The question is which strain along [100] under uniaxial stress brings the minimum direct gap of Ta3NbO10 (Amm2) to 3.19 eV, within 0.01 eV. Each run uses r2SCAN+SOC in the unnamed plane-wave code. All crystal structures had first been relaxed with PBEsol. The search is limited to runs at 0, +0.5, +1 and +1.5 %.

Starting at 0 % gives 3.26 eV.

The first run used the extreme setting and gave a value that is too high, so only settings on one side remain. The next is +1 %, which gives 3.19 eV. The result lies within tolerance, and the search is complete after two runs.